## Screening crystals that contain bismuth for a target effective electron mass

Which of 10 crystals that contain bismuth has an effective electron mass of 0.71 mₑ, within 0.03 mₑ? The effective electron mass is calculated with vdW-DF-C09 in SIESTA, one candidate at a time. The table lists the band gap of the candidates, as obtained in earlier calculations.

| candidate | band gap (eV) |
|---|---|
| NaBiSe2 (R-3m) | 1.195 |
| LiBiSe2 (R-3m) | 0.969 |
| LiBiS2 (Amm2) | 0.621 |
| BiSCl (Pnma) | 1.606 |
| Bi4SeS5 (Pm) | 0.349 |
| BiSeCl (Pnma) | 1.502 |
| Bi4Se3S3 (P2/m) | 0.299 |
| Bi4SeS3Cl4 (Pm) | 1.574 |
| InBiTeSe2 (R3m) | 0.315 |
| ScAlBi2O6 (R3) | 1.707 |

The choice of candidates follows a trend seen in earlier results for crystals that contain bismuth, where a larger band gap mostly goes with a larger effective electron mass.

First, BiSCl is calculated. Its effective electron mass is 0.99 mₑ. The value lies above the target, so NaBiSe2, whose band gap is smaller at 1.195 eV, is calculated next. It gives 0.17 mₑ. Linear estimation from the last two results places the target near a band gap of 1.466 eV. The closest remaining candidate is BiSeCl, at 1.502 eV, which gives 0.33 mₑ. Too low. Moving to a larger band gap, the next candidate is Bi4SeS3Cl4 (1.574 eV), with a result of 0.40 mₑ. The search ends without a match. From the results so far and the rule that guided the search, the wanted crystal should have a band gap between 1.574 eV and 1.606 eV, but none of the untried candidates lies in that interval. The closest result was that of BiSCl, at 0.99 mₑ.